We search 9 crystals that contain silicon for one whose longitudinal speed of sound equals 7.2 km/s within 0.1 km/s. Each candidate in turn gets a calculation with PET-OMAD-S in UPET 0.3.1. The following table shows the mean atomic mass, known in advance for every candidate.

| candidate | mean atomic mass (u) |
|---|---|
| Hf2Si2SeS (P4mm) | 87 |
| Cu2HgSiSe4 (I-42m) | 84 |
| Si7Ge3Sn4 (R3m) | 64 |
| ZrSiC2 (P6_3mc) | 36 |
| V3Si (Pm-3n) | 45 |
| TiSi (Pnma) | 38 |
| SiO2 (P3_221) | 20 |
| Ta2Si (I4/mcm) | 130 |
| ZrHfTi2Si3Ge (Pm) | 65 |

Earlier results for crystals that contain silicon show that those with a higher mean atomic mass mostly have a lower longitudinal speed of sound, and this guides the choice of the next candidate.

The first candidate, Hf2Si2SeS, gives 5.2 km/s.

Since the value is too low, we choose ZrSiC2, with a lower mean atomic mass of 36 u. The calculation gives 7.2 km/s.

With this result, the search has found the crystal it needs.